The aim was to identify, among 8 crystals that contain lead, a crystal whose band gap equals 0.485 eV to within 0.060 eV. Calculations at the LAK level were run with VASP 6.6.1 for one candidate at a time. The calculations were based on structures relaxed in advance with r2SCAN.

The table below gives the previously known mean atomic mass of each candidate.

```
candidate	structure	mean atomic mass (u)
Sn2Pb3S5	C2/m	101.9
Si5Pb3	C222	95.3
Cs2SnPbBr2Cl4	I4/mmm	89.3
Hg4PbSe2S3	I4mm	126.4
ZrSn2Pb3O9	Cm	72.9
PbP2H5CI3	Amm2	55.6
HfTi2Pb3S9	Cmmm	79.0
Cu2GePbS4	I-4	66.9
```

Earlier results for crystals that contain lead show that those with a higher mean atomic mass mostly have a smaller band gap. This is used to guide the choice of candidates.

1. The calculations began with Cu2GePbS4, whose band gap came out as 1.073 eV.
2. A result above the target was obtained, so HfTi2Pb3S9 was selected, having a higher mean atomic mass of 79.0 u. The calculation gave 0.485 eV.

This crystal meets the tolerance and is recorded as the result of the search, which required two runs.